For AlGaIn2P4 (I-4), the mean nearest-neighbour distance should be 2.398 Å, within 0.002 Å. Which biaxial strain in the (100) plane gives this? PET-MAD-S 1.6 calculations in UPET are used to find out. We can run the calculation at -2, -1, 0, +1 and +2 % only.

Start at 0 %. The result is 2.415 Å.

The current value is too high. Physics tells us that stretching a crystal usually moves its atoms apart. This points to -2 %, which gives 2.399 Å. This is within the tolerance of the target value. We stop here after two runs.